## Formation energy among crystals that contain magnesium

Which of these 14 crystals that contain magnesium reaches a formation energy of -0.697 eV/atom? A miss of up to 0.100 eV/atom is allowed. We compute the formation energy of one candidate after another, using PBE in CP2K. Below is the volume per atom for each candidate. These values come from earlier calculations.

```
candidate,volume per atom (Å³)
BaMgTi2O6 (R3m),13.0
LiMg (R-3m),21.5
Ca2MgCuPd (Imm2),23.2
MgCd2Ag4Sn (R-3m),20.2
MgSnN2 (R3m),14.8
Mg4SiGeO8 (C2/m),10.5
MgAg (R-3m),19.2
CaMg2AsN (C2/m),22.1
MgO2 (I4_1/amd),13.3
MgZn2S3 (I-4m2),21.3
LiMgOs2O6 (R32),10.4
Mg4ZrSiO8 (C2/m),11.2
MgSi2B2 (Pnnm),14.0
BaMg4 (I4/mmm),32.7
```

Among crystals that contain magnesium, a larger volume per atom mostly goes with a higher formation energy. We use this to choose the next candidate.

We begin with MgSi2B2. It gives 0.189 eV/atom. The result is above the target. We move to LiMgOs2O6, with a smaller volume per atom of 10.4 Å³. Its result is -1.446 eV/atom. The last two results, joined by a straight line, point to a volume per atom of roughly 12.0 Å³. Next: Mg4ZrSiO8 (11.2 Å³), result -2.670 eV/atom. Against the rule of thumb, Mg4ZrSiO8 takes us further from the target. The volume per atom is clearly not the only factor. We keep going. A larger volume per atom should bring the value up. So we try MgO2, at 13.3 Å³. The result is -0.794 eV/atom. This crystal meets the target of -0.697 eV/atom. The search is complete.